Here is how I searched the 9 elemental crystals for one with a shear modulus of 70.0 GPa, to within 3.0 GPa. Each shear modulus was calculated separately with PBE+rVV10L in VASP.

The following table gives the volume per atom of all the candidates, as found in earlier calculations.

| candidate | structure | volume per atom (Å³) |
|---|---|---|
| Co | fcc | 10.769 |
| Ru | fcc | 13.704 |
| Ni | fcc | 10.741 |
| Cu | fcc | 11.811 |
| Te | P3_221 | 33.457 |
| Pd | fcc | 15.055 |
| As | Pm-3m | 20.144 |
| Ta | bcc | 18.141 |
| Bi | Pm-3m | 34.529 |

The choice was guided by earlier results for elemental crystals, where those with a larger volume per atom mostly have a lower shear modulus.

My first choice was Co, and its shear modulus turned out to be 106.7 GPa. Being too high, the result pointed to a crystal with a larger volume per atom. That was Ta, at 18.141 Å³, with a result of 67.9 GPa. This is therefore the crystal the search was meant to find, reached after two runs.